The task: among 10 crystals that contain aluminium, find one whose effective hole mass is 0.30 mₑ, within 0.02 mₑ. We run r2SCAN in GPAW for one crystal at a time. The crystal structures were relaxed beforehand with a different method, PBE.

From earlier calculations, each candidate has a known band gap. The table collects them.

| candidate | band gap (eV) |
|---|---|
| ScAlGa2N4 (P3m1) | 2.89 |
| Al2GaBAs4 (Pm) | 0.70 |
| Al3As2P (P3m1) | 1.76 |
| Al4Ga2SbAs4P (C222) | 1.43 |
| Al4Sb2AsP (Pm) | 1.00 |
| Al2Ga2Sb3As (Cm) | 0.63 |
| Al3In3As4P2 (C222) | 1.29 |
| YAlN2 (P3m1) | 2.36 |
| AlInCdTe4 (I-4) | 1.67 |
| Al3Sb2As (P3m1) | 0.76 |

We can lean on earlier results for crystals that contain aluminium. In those, crystals with a larger band gap mostly had a larger effective hole mass. The choice follows this trend. The first candidate is Al4Ga2SbAs4P. Its effective hole mass comes out as 0.24 mₑ. This is too low, so we go to a crystal with a larger band gap. That is AlInCdTe4, with 1.67 eV. Its result is 0.31 mₑ. So the search ends here, after two runs. This is the crystal we wanted.